# Solving for pressure: the lattice parameter a of Sr2Ti2Se3O3 (Cmmm)

Which pressure yields a lattice parameter a of 7.591 Å (within 0.004 Å) for Sr2Ti2Se3O3 (Cmmm)? We answer with PBE calculations in VASP. Runs are possible at 0, 1.5, 3, 4.5 and 6 GPa, and at no other setting.

A first run at 1.5 GPa returns 7.568 Å. The current result is too low. We use the fact that pressure usually shortens the lattice parameters and choose 0 GPa as the next setting. This run gives 7.593 Å. This matches the target 7.591 Å within the tolerance, so no further run is needed. The search uses two runs.